Memo: pressure needed to reach a target volume per atom for Al2HgTe4 (I-4)

Target: a volume per atom of 31.3 Å³ for Al2HgTe4 (I-4), within 0.2 Å³. The setting varied is pressure, and the volume per atom is calculated with PBEsol using VASP. Only the following settings can be checked: 0, 1, 2 and 4 GPa.

Run 1 was made at 1 GPa and gave 30.7 Å³. At this stage the value is too low. Given that pressure lowers the volume per atom, 0 GPa is the setting to try. It returns 31.7 Å³. No available setting meets the target. Neighbours 0 GPa and 1 GPa bracket 31.3 Å³, yet both miss the tolerance. Closest: 0 GPa, at 31.7 Å³. Linear interpolation puts the target at about 0.4 GPa.